Among 11 crystals that contain niobium, we look for one with an effective hole mass of 0.642 mₑ, within 0.070 mₑ. We calculate candidates one by one with PBEsol in SIESTA 5.4.2. The table lists the band gap of every candidate, taken from earlier calculations.

| candidate | band gap (eV) |
|---|---|
| NbInS4 (I-4) | 0.808 |
| LaNbSe4 (I4_1/a) | 0.684 |
| NbBiO4 (Cmmm) | 1.423 |
| TaNbAg2O6 (R-3) | 1.333 |
| Nb2GeO6 (P-3m1) | 1.392 |
| TaNbAg2O6 (R3) | 1.567 |
| NaNbS2 (P6_3/mmc) | 0.592 |
| NbAsS4 (I-4) | 0.358 |
| SrLi2Nb2O7 (Cmcm) | 1.690 |
| YTaNbAlO8 (P2) | 3.404 |
| TaNbIn2O8 (P2) | 3.197 |

The choice follows a trend seen in earlier results for crystals that contain niobium. Those with a larger band gap mostly have a larger effective hole mass.

We start with NbAsS4, whose effective hole mass comes out at 0.454 mₑ. Too low. A larger band gap should help, so we try NaNbS2 (0.592 eV) and get 0.643 mₑ. The search ends at NaNbS2: it gives 0.643 mₑ, close enough to 0.642 mₑ.